Matching a maximum zone-centre phonon frequency without LO shift within crystals that contain calcium

Among 9 crystals that contain calcium, one with a maximum zone-centre phonon frequency without LO shift of 200 cm⁻¹ (tolerance 30 cm⁻¹) is wanted. Candidates are calculated singly with PET-OMat-S in UPET.

The table lists the mean nearest-neighbour distance of each candidate, taken from earlier calculations.

| candidate | structure | mean nearest-neighbour distance (Å) |
|---|---|---|
| Ca2VBO6 | R3 | 1.712 |
| CaMgGe | half-Heusler | 2.943 |
| NaCaAsO4 | Pnma | 1.909 |
| Ca2VPtO6 | C2/m | 2.064 |
| Ca3TeC | Pm-3m | 2.721 |
| CaCuP | P6_3/mmc | 2.569 |
| CaZn3Ga | I4mm | 2.678 |
| CaZrPt4 | F-43m | 2.837 |
| Ca5SeS4 | C2/m | 2.856 |

Previous results for crystals that contain calcium show mean nearest-neighbour distance and maximum zone-centre phonon frequency without LO shift moving in opposite directions in most cases, with a larger mean nearest-neighbour distance usually paired with a lower maximum zone-centre phonon frequency without LO shift. This guides the selection.

The search begins with Ca3TeC, whose maximum zone-centre phonon frequency without LO shift is 349 cm⁻¹. The result is above the target. We move to a larger mean nearest-neighbour distance and try CaMgGe (2.943 Å), which gives 213 cm⁻¹. It is the crystal that was looked for, found after two runs.